Target: a mean nearest-neighbour distance of 2.609 Å for NbWTeSe3 (P3m1), to within 0.001 Å, by varying the biaxial strain in the (0001) plane. Calculations were done with PBE+D3(BJ) in GPAW 26.7.0. We can carry out calculations at 0, +0.75, +1.5 and +2.25 %, and at no other settings.

We started at 0 %, which gives 2.595 Å. The value so far is too low. Since stretching a crystal usually moves its atoms apart, the next run uses +1.5 %, which gives 2.604 Å. Linearly, the target should lie near +2.33 %. The closest setting available is +2.25 %, and it gives 2.609 Å. That is within the tolerance of the target, so the search stops here.